# Finding the pressure that gives ScAlO3 (C2/c) a target effective electron mass

Using PBE in the unnamed code, the pressure was adjusted from run to run to bring the effective electron mass of ScAlO3 (C2/c) to 2.21 mₑ, within 0.01 mₑ. The available settings are limited to 0, 4, 8 and 12 GPa.

At 0 GPa, the starting point, the result is 2.35 mₑ. The first run used a setting at one end of the available range, and its value was too high. Only settings on one side therefore remain, and the next is 4 GPa, which gives 2.29 mₑ.

Drawing a straight line through the last two results puts the target near 9.3 GPa. At 8 GPa, the nearest setting available, the value is 2.24 mₑ. The last two runs, joined by a straight line, point to about 10.4 GPa. Taking the nearest available setting, 12 GPa, gives 2.19 mₑ. The search closes with no setting found. 12 GPa gives the closest result, 2.19 mₑ, and is one of the two neighbouring settings 8 GPa and 12 GPa whose results bracket 2.21 mₑ. Joining those results with a straight line gives about 10.4 GPa for the target.